# Tuning the volume per atom of MgHgS2 (P-4m2) by adjusting the strain along [001] under uniaxial stress

Our target is a volume per atom of 24.21 Å³ for MgHgS2 (P-4m2), within 0.01 Å³, and the setting to vary is the strain along [001] under uniaxial stress. Each run is a PBE+D3(BJ) calculation in CP2K 2026.2. Only certain settings are open to the calculations here, namely -3, -2, -1 and 0 %.

We begin at 0 %, which yields 24.35 Å³. At this point the value is too high. It is well established that stretching a crystal usually gives it more volume, so -2 % is the sensible next step. It gives 24.26 Å³.

The linear estimate from the two latest runs is about -3.1 %. Running at -3 %, the nearest possible setting, gives 24.21 Å³. That is within the tolerance, so the search stops here.

For reference, all the runs are gathered in the table that follows, in the order they were made.

<table>
<tr><th>strain (%)</th><th>volume per atom (Å³)</th></tr>
<tr><td>0</td><td>24.35</td></tr>
<tr><td>-2</td><td>24.26</td></tr>
<tr><td>-3</td><td>24.21</td></tr>
</table>